**Share of As replaced by P needed for a given volume per atom in AlGa3SbAs3 (Cm)**

AlGa3SbAs3 (Cm): the share of As replaced by P that gives a volume per atom of 23.4 Å³ within 0.1 Å³ is sought. Each run uses PET-OMAD-S in UPET 0.3.1. Only 0, 33.3, 66.7, 83.3 and 100 % are open for calculation.

At 0 % the result is 24.2 Å³.

Starting at an end of the range gave a value that was too high. That leaves settings on one side only. The next run uses 33.3 % and gives 23.4 Å³.

That meets the target of 23.4 Å³ within tolerance. Search closed after two runs.